At which number of layers does ZrSe2 (CdI2 type) have a band gap of 1.135 eV, within 0.008 eV? We answer this question with HSE06@PBE calculations in GPAW 26.7.0. We first relax all structures with rev-vdW-DF2 and then carry out the calculations on them. Our runs are limited to the settings 1, 2, 3 and 4 layers.

We begin with a run at 2 layers, which gives 1.205 eV. This is too high, and one run does not show which way to move, so we make a second run at 1 layer. It gives 1.305 eV. We are moving away from the target, so the next run uses 3 layers, on the other side, and gives 1.162 eV. Since the last step brings us closer without reaching the target, we go on to 4 layers, which gives 1.139 eV. The result falls within the tolerance, so no further run is needed.